## SnO (Cmc2_1): setting the band gap by pressure

This brief seeks the pressure that brings the band gap of SnO (Cmc2_1) to 0.91 eV within 0.02 eV, using optB88-vdW in SIESTA. The geometries used were relaxed with PBE+D3(BJ) in advance. Only the following settings can be calculated: 0, 1.5, 3 and 6 GPa.

Starting at 0 GPa gives 1.23 eV. The search began at one end of the range, where the value came out too high. Moving to the only side left, 1.5 GPa gives 1.11 eV. A linear estimate from the last two runs puts the target near 4.0 GPa. The closest setting available, 3 GPa, gives 1.02 eV. From the last two runs, a linear estimate places the target at roughly 4.8 GPa. The run at 6 GPa, the nearest setting, yields 0.91 eV. This is within the tolerance, so the search ends.

All runs described above are listed below in the order in which they were carried out.

\begin{tabular}{lr}
\hline
pressure (GPa) & band gap (eV) \\
\hline
0 & 1.23 \\
1.5 & 1.11 \\
3 & 1.02 \\
6 & 0.91 \\
\hline
\end{tabular}